## Adjusting biaxial strain in the (11-20) plane to reach a chosen in-plane stress in GaInSb2 (R3m)

Task: find the biaxial strain in the (11-20) plane at which the in-plane stress of GaInSb2 (R3m) reached −0.8 GPa, within 0.2 GPa. Calculations were run with PET-OMat-S in UPET. Runs were possible only at -2, -1, +1 and +2 %.

The first run, at +1 %, gave 0.8 GPa.

Since the value was too high and more stretching needs more tensile stress, the setting was moved to −1 %. That run gave −0.8 GPa. The result lay within the tolerance, so the search stopped there.